Our aim is a shear modulus of 32.8 GPa for CdSiAs2 (I-42d), within 0.4 GPa, by choosing the share of As replaced by Sb. We find the right setting through HSE06 calculations done with VASP. Calculations can be run only at the settings 0, 25, 50, 75 and 100 %.

We begin at 50 %, which gives 30.4 GPa. The value is below the target. With only one run we cannot yet tell the direction, so we try 75 % next, which gives 28.8 GPa. The last step went the wrong way, so we try 25 %, on the other side. This gives 33.0 GPa. That lies close enough to the target of 32.8 GPa, and the search is complete after three runs. If we interpolate between the runs, the value 32.8 GPa itself lies at about 26.9 %.